Target: an ionisation energy of 6.07 eV, within 0.09 eV. Candidates: 12 films that contain nitrogen. Method: PBE in CP2K 2026.2, one calculation per candidate. Before these calculations, the crystal structures were relaxed with r2SCAN. For every candidate, earlier calculations provide the band gap, listed below.

<table>
<tr><th>candidate</th><th>crystal structure</th><th>film</th><th>band gap (eV)</th></tr>
<tr><td>YScInN3(010)</td><td>Imm2</td><td>9.5 Å</td><td>1.2</td></tr>
<tr><td>YGaIn2N4(010)</td><td>Cm</td><td>8.9 Å</td><td>0.7</td></tr>
<tr><td>Sc2AlN3(001)</td><td>C2/m</td><td>17.7 Å</td><td>0.6</td></tr>
<tr><td>YN(001)</td><td>rock salt</td><td>22.1 Å</td><td>0.1</td></tr>
<tr><td>ScInN2(010)</td><td>Pmmn</td><td>6.9 Å</td><td>1.3</td></tr>
<tr><td>LuScAlN3(010)</td><td>Imm2</td><td>4.5 Å</td><td>1.0</td></tr>
<tr><td>KCSN(010)</td><td>Pbcm</td><td>6.6 Å</td><td>4.4</td></tr>
<tr><td>ScAlIn2N4(010)</td><td>Cm</td><td>8.5 Å</td><td>1.2</td></tr>
<tr><td>MgSiN2(11-20)</td><td>R-3m</td><td>7.1 Å</td><td>1.4</td></tr>
<tr><td>ScIn2N3(100)</td><td>Cmc2_1</td><td>16.0 Å</td><td>1.2</td></tr>
<tr><td>Al3AsPN(11-20)</td><td>P3m1</td><td>7.3 Å</td><td>1.4</td></tr>
<tr><td>Sc2GaN3(100)</td><td>Cmc2_1</td><td>16.1 Å</td><td>1.2</td></tr>
</table>

For films that contain nitrogen, earlier data suggest the band gap and the ionisation energy mostly rise together: a larger band gap usually means a higher ionisation energy. This steers the search. First up is YGaIn2N4(010), which gives 4.37 eV. The result is below the target. Moving to a larger band gap, we try MgSiN2(11-20) (1.4 eV), which gives 4.28 eV. The result for MgSiN2(11-20) moved away from the target, against the rule of thumb, so band gap is not all that counts. The search goes on. Since the value falls short, we turn to KCSN(010), with a larger band gap of 4.4 eV. The result is 6.12 eV. That is a match, which ends the search after three runs.